Here it is shown how one of 13 crystals that contain lithium can be found with a band gap within 0.100 eV of 1.028 eV. Each calculation is made with LDA in Quantum ESPRESSO 7.5 and covers a single candidate. The crystal structures used here had been relaxed beforehand with a different method, r2SCAN. For all candidates, the mean atomic mass is known in advance. It is given in the table below.

| candidate | structure | mean atomic mass (u) |
|---|---|---|
| LiIrS2 | P-3m1 | 65.8 |
| LiHC2O2 | P-1 | 10.7 |
| LiLaTi2O6 | I-42m | 33.8 |
| Li2CdPb | P-6m2 | 83.4 |
| Li3PdOs3O8 | R-3m | 55.1 |
| LiCl | rock salt | 21.2 |
| CaLiP | P-62m | 26.0 |
| LiSbO3 | R-3 | 35.3 |
| NaLiTa2Se6 | Cmmm | 86.6 |
| NaLiY2S4 | P-1 | 42.0 |
| NaLiY2S4 | C2/m | 42.0 |
| Li2TaNbO6 | R3 | 38.4 |
| Li4SiGeS6 | P1 | 26.7 |

From earlier results it is known that, for crystals that contain lithium, the band gap is mostly smaller when the mean atomic mass is higher. This rule, which is limited to crystals that contain lithium, is followed here.

First, NaLiTa2Se6 is calculated, and a value of 0.000 eV is found. The value is too low. The next candidate is therefore LiIrS2, whose mean atomic mass of 65.8 u is lower, and 0.980 eV is found for it. Since the result is close enough to the target, 1.028 eV, this crystal is taken as the answer.